We want the biaxial strain in the (0001) plane at which B2PN (R3m) has a density of 3.120 g/cm³, within 0.008 g/cm³. To find it, runs are made with GFN1-xTB in tblite. The choice of settings is limited to -1.5, -0.75, 0, +0.75 and +1.5 %, and no further values can be calculated.

At 0 %, the starting point, the result is 3.081 g/cm³. The current value is too low. It is known that stretching a crystal usually lowers its density, so the appropriate next step is -1.5 %, for which the value is 3.160 g/cm³. From the last two runs, a linear estimate places the target near -0.74 %. The run at -0.75 %, the nearest available, yields 3.120 g/cm³. That is close enough to the target to count, and the search ends here.

The table below lists every run described above, in the order in which it was carried out.

```json
[
  {"strain (%)": 0, "density (g/cm³)": 3.081},
  {"strain (%)": -1.5, "density (g/cm³)": 3.160},
  {"strain (%)": -0.75, "density (g/cm³)": 3.120}
]
```